Calculations with Quantum ESPRESSO at the PBEsol level are employed to determine the strain along [0001] under uniaxial stress at which the volume per atom of Al2GaInO6 (R3) equals 9.729 Å³ within 0.010 Å³. Calculations are available only at -2, -1, 0, +1 and +2 %, so the answer has to be drawn from these settings.

A calculation at +1 % provides the starting value of 9.841 Å³. The result so far was too high, and since stretching a crystal usually gives it more volume, the next run used −1 %, which gave 9.729 Å³. This value is within the tolerance of the target, so no further runs were needed, and the search was complete after two runs.